**Choosing the strain along [100] under uniaxial stress for a wanted volume per atom of ZnGeN2 (Pna2_1)**

Target: a volume per atom of 11.43 Å³ for ZnGeN2 (Pna2_1), within 0.01 Å³. The strain along [100] under uniaxial stress is varied in PBEsol runs with GPAW 26.7.0. Calculations can be done at 0, +0.75, +1.5 and +2.25 % and at no other settings.

The first run, at 0 %, gives 11.38 Å³. The current result is too low. This points to +0.75 %, because stretching a crystal usually gives it more volume, and the run at +0.75 % gives 11.43 Å³. This meets the target of 11.43 Å³ within tolerance, and no further runs are needed.